Calculations with VASP at the LDA level were carried out candidate by candidate to find which of 10 crystals that contain gold has a mean nearest-neighbour distance of 2.80 Å within 0.02 Å.

The previously known mean atomic masses of the candidates are collected in the following table.

| candidate | mean atomic mass (u) |
|---|---|
| GaAuSb (P4/nmm) | 129.5 |
| In2Au (CdI2 type) | 142.2 |
| NiAuSn8 (C222) | 120.5 |
| AuRuC2O6 (R-3) | 41.8 |
| LiAuSn2 (P-3m1) | 110.3 |
| AgAu2Pt (P-6m2) | 174.2 |
| LiAlAu2 (Heusler) | 107.0 |
| AgAuSeS (R3m) | 104.0 |
| InAu2As (Pmn2_1) | 145.9 |
| Al2Au2PdSb (P-4m2) | 112.7 |

Earlier results for crystals that contain gold show that those with a higher mean atomic mass mostly have a larger mean nearest-neighbour distance. This guides the choice among the candidates. The search starts with AgAuSeS, which yields a mean nearest-neighbour distance of 2.40 Å. With the result below the target, we turned to In2Au, whose mean atomic mass of 142.2 u is higher, and found 2.79 Å. This matches the target of 2.80 Å within the tolerance, so this crystal is the one in question.